Using PBEsol in VASP 6.6.1, we look for the share of Te replaced by S at which CdTe (zinc blende) has a Debye temperature of 219 K, give or take 3 K. Calculations are only available at the following settings: 0, 25, 50, 75 and 100 %.

The first run, at 75 %, gives 198 K. That is too low, and one run does not tell us which way to go, so we try a second run at 25 %. It gives 170 K.

We moved away from the target with that step, so we turn around and try 100 %. The result there is 218 K. That is inside the tolerance for a target of 219 K, so we stop after three runs.